This search covers 14 crystals of space group P3m1. The goal is a longitudinal speed of sound of 3.060 km/s, within 0.080 km/s. Each candidate is calculated in turn with PBEsol in VASP. Each candidate has a known mean atomic mass. These values are listed here.

```json
[
  {"candidate": "Ga5InSb6", "mean atomic mass (u)": 99},
  {"candidate": "SrAlSnH", "mean atomic mass (u)": 59},
  {"candidate": "AlIn3N4", "mean atomic mass (u)": 53},
  {"candidate": "Mg3HgTe2S2", "mean atomic mass (u)": 74},
  {"candidate": "Cd2HgTe3", "mean atomic mass (u)": 135},
  {"candidate": "HfMoSi", "mean atomic mass (u)": 101},
  {"candidate": "Al5BSb6", "mean atomic mass (u)": 73},
  {"candidate": "Mg6TeSe3S2", "mean atomic mass (u)": 48},
  {"candidate": "Cd3HgTe2S2", "mean atomic mass (u)": 107},
  {"candidate": "Zn3CdO4", "mean atomic mass (u)": 47},
  {"candidate": "FeNiPt", "mean atomic mass (u)": 103},
  {"candidate": "In3NiPd", "mean atomic mass (u)": 102},
  {"candidate": "TiAlAg", "mean atomic mass (u)": 61},
  {"candidate": "InAlSb2", "mean atomic mass (u)": 96}
]
```

Candidates are chosen with one trend in mind. In earlier results for crystals of space group P3m1, those with a higher mean atomic mass mostly show a lower longitudinal speed of sound.

First, HfMoSi is calculated. It gives 4.740 km/s.

The value exceeds the target. The search moves to a higher mean atomic mass. Cd2HgTe3 has 135 u and gives 3.027 km/s.

This crystal meets the target. No further candidates were checked.